At which pressure does the mean nearest-neighbour distance of Co2NiSi6 (Immm) reach 2.287 Å, within 0.004 Å? Calculations with PBE in SIESTA answer this. The available settings are 0, 5, 10, 15 and 20 GPa, and no others.

The first run is at 0 GPa. It gives 2.325 Å. The current value is too high. Physics tells us that pressure usually brings the atoms closer together. This points to 10 GPa, which gives 2.286 Å. This is within the tolerance. The search ends. Exactly 2.287 Å would follow at about 9.74 GPa, by interpolation between the runs.